You want to know what biaxial strain in the (001) plane brings the volume per atom of WO3 (ReO3 type) to 14.37 Å³, give or take 0.04 Å³. I find out with PBEsol in CP2K. I can run the calculations at 0, +1, +2 and +3 % and at no other settings.

My first run is at 0 %. It gives 13.58 Å³. So far the value comes out too low. I choose +2 % next because stretching a crystal usually gives it more volume, and it gives 14.09 Å³. From the last two runs, a linear estimate gives about +3.1 %. The nearest available setting is +3 %, and there I get 14.35 Å³. This lies within the tolerance, so I stop the search.